This section asks what pressure brings the change in volume per atom of Nb5Si3 (P6_3/mcm) to -1.03 %. A tolerance of 0.20 % applies, and the calculations use PET-OMAD-S in UPET 0.3.1. Runs can be carried out at 2, 4, 6 and 8 GPa, and at no other setting.

Starting at 6 GPa, the calculation returns -3.22 %. The result lies below the target. A single run gives no direction, so the next run is at 2 GPa. This yields -1.12 %. This lies within the tolerance of the target, and the search ends.